The question is which of these 12 crystals of three elements has a band gap of 6.34 eV, within 0.20 eV. The band gap is calculated with HSEsol in VASP, one candidate at a time. All geometries come from an earlier relaxation with PBEsol. Here is the mean atomic mass for all candidates, which was known beforehand.

| candidate | structure | mean atomic mass (u) |
|---|---|---|
| Sc2Si2O7 | C2/m | 23.46 |
| HgCdSe2 | P-4m2 | 117.74 |
| Si2SnO6 | C222 | 30.10 |
| YCuO2 | R-3m | 46.11 |
| In6MoO12 | R-3 | 51.41 |
| Al5As2P3 | R3m | 37.77 |
| Ga3PN2 | P6_3mc | 44.69 |
| Li3PO4 | Pmn2_1 | 14.47 |
| Lu2InN3 | P-3m1 | 84.46 |
| TiSi2O6 | C222 | 22.23 |
| NbBiO4 | Cmmm | 60.98 |
| Ba4ZrO6 | R-3c | 66.96 |

For crystals of three elements, earlier results link a higher mean atomic mass to a smaller band gap in most cases. This is used to pick the next candidate.

The search begins with NbBiO4, which gives 2.20 eV.

The last result lies below the target. Going to a lower mean atomic mass, the choice is Li3PO4 with 14.47 u, giving 7.86 eV.

Linearly, the last two results point to a mean atomic mass near 26.96 u. The next candidate is Si2SnO6, whose mean atomic mass of 30.10 u is nearest, and it gives 5.09 eV.

The straight line through the two most recent results crosses the target at a mean atomic mass of about 23.05 u. Sc2Si2O7, at 23.46 u, is the closest candidate left and gives 6.39 eV.

The value is acceptably close to 6.34 eV, which makes this crystal the answer.